### A target Young's modulus among crystals that contain aluminium

The task is to pick, from 10 crystals that contain aluminium, one with a Young's modulus of 95.2 GPa, allowing 10.0 GPa either way. The Young's modulus of each candidate is calculated with MACE-MPA-0+D3(BJ) in MACE 0.3.16, one at a time.

The table below lists the formation energy for each candidate, taken from earlier calculations.

| candidate | formation energy (eV/atom) |
|---|---|
| MgAl2Ga2CdO8 (Imm2) | -2.5000 |
| AlInCu2O4 (Pnnm) | -1.6926 |
| LiAlCd2Te4 (I-42m) | -0.5076 |
| Sc3Al4GaN8 (Cm) | -1.4584 |
| ScAl2Ag3O6 (C2/m) | -2.2172 |
| AlGa2In9Se12 (P31m) | -0.5227 |
| HfTiAl4O10 (Amm2) | -3.2979 |
| Sc3AlN4 (Cmmm) | -1.8728 |
| Sc2AlInN4 (Pmmm) | -1.2825 |
| Al4AsN3 (P-43m) | -0.8688 |

A useful guide here comes from earlier results for crystals that contain aluminium. In these, a higher formation energy is mostly found together with a lower Young's modulus, and we chose candidates accordingly.

We begin the search with ScAl2Ag3O6 and obtain a Young's modulus of 165.8 GPa. That is too high. The next candidate should have a higher formation energy, so we choose AlInCu2O4, with -1.6926 eV/atom, and obtain 139.7 GPa. Drawing a straight line through the last two results, we expect the target near a formation energy of -0.7982 eV/atom. The closest remaining candidate is Al4AsN3 (-0.8688 eV/atom), which yields 135.3 GPa. The result is above the target. Following the rule of thumb, we turn to a higher formation energy and try AlGa2In9Se12 (-0.5227 eV/atom), which gives 40.1 GPa. At this point the search comes to an end. The rule and the results so far call for a formation energy between -0.8688 eV/atom and -0.5227 eV/atom, but every candidate still untried lies outside that range. The closest value obtained was 135.3 GPa, for Al4AsN3.